The aim here is to find the biaxial strain in its plane for which CdI2 (single layer) has an ionisation energy of 6.323 eV, within 0.010 eV, using PBEsol calculations in Quantum ESPRESSO. Runs are limited to 0, +1, +2 and +4 %, and no intermediate settings are available.

We begin at 0 %, which gives 6.291 eV.

At the extreme setting used first, the value was too low. Settings on one side are therefore the only ones left, and +1 % was tried next. It gave 6.365 eV. The settings 0 % and +1 % are neighbours, and their results bracket the target of 6.323 eV. Neither result is within the tolerance, so no setting satisfies the search. The best available is 0 %, which gives 6.291 eV, while a linear estimate places the target at about +0.4 %.